Using WC in Elk, we went through 11 crystals that contain manganese one candidate at a time, looking for one with a maximum atomic spin moment of 2.662 μB, within 0.040 μB. Structural relaxation was carried out separately, with PBEsol, ahead of these calculations. Each candidate's density of states near the Fermi level is already available from earlier calculations, and we list these values here.

| candidate | DOS within 0.2 eV of the Fermi level (states/eV per atom) |
|---|---|
| MnAl2 (fluorite) | 0.83 |
| MnZnTe2 (R-3m) | 0.51 |
| Ti3MnS6 (R-3) | 0.45 |
| MnCo (CsCl type) | 0.89 |
| BaMn2Pb2 (I4/mmm) | 0.41 |
| MnNi2Si (Heusler) | 0.70 |
| MnS (NiAs type) | 0.37 |
| BaMn2Sn2 (I4/mmm) | 0.41 |
| MnFe2Si (Heusler) | 1.00 |
| MnZn3 (Cu3Au type) | 0.56 |
| MnTe (NiAs type) | 0.45 |

In earlier results for crystals that contain manganese, candidates with a higher density of states near the Fermi level mostly had a smaller maximum atomic spin moment, so we let the density of states near the Fermi level steer the search.

1. Calculating MnTe first, we find a maximum atomic spin moment of 3.708 μB.
2. The result exceeds the target, which points to a higher density of states near the Fermi level. We therefore take MnCo (0.89 states/eV per atom) and obtain 2.685 μB.

The result falls within the tolerance, so this is the crystal the search was after.